We want to find the pressure at which SrZrCo2O6 (P4/mmm) has a volume per atom of 9.839 Å³, give or take 0.030 Å³. The runs use optB88-vdW in SIESTA. Keep in mind that calculations can be run only at 0, 3, 6, 9 and 12 GPa, so the answer has to be one of these settings.

Our starting point is 0 GPa, which gives 10.364 Å³. The result so far is too high, and pressure lowers the volume per atom. On that basis the search continues with 6 GPa, which returns 10.086 Å³. Drawing a straight line through the last two results, we expect the target at about 11.3 GPa. The nearest setting we can use is 12 GPa, and it gives 9.840 Å³. The result lies within the tolerance, which completes the search after three runs.